Searching crystals of space group P-43m that contain carbon for a given shear modulus

Among 9 crystals of space group P-43m that contain carbon, we look for one with a shear modulus of 52 GPa ± 8 GPa. Candidates are calculated one by one with LDA in CP2K 2026.2. Each candidate's mean nearest-neighbour distance, as found in earlier calculations, is given in the table.

| candidate | mean nearest-neighbour distance (Å) |
|---|---|
| Si7C | 2.105 |
| Si3SnC4 | 1.920 |
| SiC7 | 1.613 |
| Si3C5 | 1.721 |
| Ge5C3 | 2.052 |
| SnC7 | 1.687 |
| Si5C3 | 1.969 |
| Ge7C | 2.196 |
| Sn5C3 | 2.285 |

Since earlier results for crystals of space group P-43m that contain carbon mostly pair a larger mean nearest-neighbour distance with a lower shear modulus, the search is guided by the mean nearest-neighbour distance.

Si5C3 is calculated first and gives 128 GPa. To lower the result, the next crystal has a larger mean nearest-neighbour distance: Si7C, 2.105 Å, giving 78 GPa. A straight line through the last two results puts the target at a mean nearest-neighbour distance of about 2.176 Å. Of those left, Ge7C (2.196 Å) is nearest and gives 61 GPa. Linear estimate from the last two results: mean nearest-neighbour distance about 2.244 Å. The nearest remaining candidate, Sn5C3 at 2.285 Å, gives 53 GPa. With this result the target 52 GPa is met, and this crystal is the answer.